The aim is to find the share of S replaced by Br at which the maximum gap near the Fermi level of CdS (wurtzite) reaches 0.941 eV, within 0.030 eV. Calculations with PBE+D3 in CP2K are used to answer this. All structures had first been relaxed using PBE, and these calculations start from the relaxed geometries. Calculations are available only at the settings 0, 5.56, 12.5 and 25 %.

The first run, at 25 %, gives 0.397 eV. The result of the first run, made at an end of the range, is too low. Only settings on one side are left, and 12.5 % comes next, giving 0.954 eV.

The result falls within the tolerance, which ends the search after two runs. Interpolation between the runs suggests that 0.941 eV is reached precisely at about 12.79 %.